Here is the question. At which shear strain between [110] and [001] does the minimum direct gap of SnO2 (Fd-3m) reach 4.389 eV, within 0.010 eV? We answer it with GLLB-SC calculations in GPAW 26.7.0. The atoms were not relaxed in these runs. That step had been done before, with r2SCAN. The catch is that runs exist for 0, +1.5, +3 and +4.5 % and for nothing in between.

First try: 0 %. That gives 4.515 eV. With the extreme setting yielding an excessive value in the first run, the remaining candidates all lie on a single side. The subsequent calculation at +3 % returns 4.385 eV. That result falls inside the tolerance. The search ends here, with two runs in total.